Using BLYP in Quantum ESPRESSO 7.5, the minimum direct gap is calculated candidate by candidate until one of the 11 crystals that contain cadmium comes within 0.1 eV of 1.3 eV. For the crystal structures, a prior relaxation with PBEsol was used.

Below, each candidate is shown with its mean atomic mass, which is available in advance.

| candidate | structure | mean atomic mass (u) |
|---|---|---|
| CdS | P6_3mc | 72.23 |
| ZnCdTe2 | R3m | 108.25 |
| MgCd3Te4 | P-43m | 108.99 |
| ZnCdTe2 | P3m1 | 108.25 |
| Li2CdSiO4 | C2/m | 27.30 |
| CdTiO3 | R-3 | 41.65 |
| In2CdS4 | spinel | 67.18 |
| ZnCdTe2 | I-42d | 108.25 |
| Cd2SeS | P-4m2 | 83.96 |
| CdSnO3 | R-3 | 55.82 |
| CdS | wurtzite | 72.23 |

The choice of candidates follows a pattern seen in earlier results for crystals that contain cadmium: a higher mean atomic mass mostly comes with a smaller minimum direct gap.

The first candidate is CdS (P6_3mc), and its minimum direct gap comes out as 1.1 eV.

Since the value is below the target, a candidate with a lower mean atomic mass is chosen: In2CdS4, at 67.18 u. Its result is 1.3 eV.

That makes it the crystal sought, and the search stops after two runs.